Which of 11 crystals that contain germanium has a volume per atom of 14.91 Å³, within 0.60 Å³? The volume per atom is calculated with AM05 in SIESTA 5.4.2, one candidate at a time.

The table below gives the known mean atomic mass of each candidate.

```
candidate,structure,mean atomic mass (u)
GeBi3,Cm,174.9
SiGe3,P-4m2,61.5
Ta2W2Si7Ge,Imm2,83.2
ZrPtGe,half-Heusler,119.6
Li2AuGe,F-43m,70.9
LaNi2Ge2,I4/mmm,80.3
CdGeO3,R-3,46.6
Mg4SiGeO8,P3m1,23.3
Sc2GeTe3Se,Imm2,89.2
ZnCu2Ge,Heusler,66.3
TiNbSi2Ge2,F222,57.0
```

The choice of candidates follows a trend seen in earlier results for crystals that contain germanium, where a higher mean atomic mass mostly goes with a larger volume per atom.

The calculation for SiGe3, chosen first, gives a volume per atom of 22.64 Å³. Too high. Moving to a lower mean atomic mass, the next candidate is Mg4SiGeO8 (23.3 u), with a result of 10.99 Å³. From a straight line through the last two results, the target corresponds to a mean atomic mass of about 36.2 u. The nearest candidate left is CdGeO3, with 46.6 u. It gives 11.61 Å³. The result is too low. The next candidate, TiNbSi2Ge2, has a higher mean atomic mass (57.0 u) and gives 14.87 Å³. The search ends here, since this crystal meets the target within the tolerance.